For K2NaCl3 (P-3m1), the minimum direct gap depends on the biaxial strain in the (0001) plane. Runs with PBE in CP2K are used to find where it equals 4.777 eV, within 0.010 eV. The available runs are limited to -2.4, -1.2, 0, +1.2 and +2.4 %.

At 0 %, the calculation yields 4.926 eV.

The first result is too high. A second run at +1.2 % is needed to see the trend, and it gives 4.850 eV.

The last two runs define a straight line. It meets the target at roughly +2.4 %, so the next run is at +2.4 %. The value is 4.775 eV.

This lies within the tolerance. The search ends here.